Search for the biaxial strain in the (0001) plane that gives Zr (hcp) a target maximum zone-centre phonon frequency without LO shift

At which biaxial strain in the (0001) plane does Zr (hcp) have a maximum zone-centre phonon frequency without LO shift of 171.1 cm⁻¹? A deviation of up to 0.9 cm⁻¹ is accepted. The search uses LDA calculations run in CP2K. The set of accessible settings is limited to -3.6, -2.4, -1.2 and 0 %.

The search starts at 0 %. The result is 168.7 cm⁻¹. Step one took the extreme setting. The value came out too low. This leaves settings on a single side. −2.4 % is chosen next. The result is 178.4 cm⁻¹. The results at −2.4 % and 0 % enclose the target. So −1.2 %, which lies between them, is tried next. It gives 173.0 cm⁻¹. The settings −1.2 % and 0 % are neighbours in the range. The target of 171.1 cm⁻¹ lies between their results. Neither result is within the tolerance. The closer one is −1.2 %, with 173.0 cm⁻¹. A straight line between the two results reaches the target at about −0.7 %.

The following table gives every run described so far. The rows follow the order in which the runs were made.

| strain (%) | max. phonon at Γ, no LO shift (cm⁻¹) |
|---|---|
| 0 | 168.7 |
| −2.4 | 178.4 |
| −1.2 | 173.0 |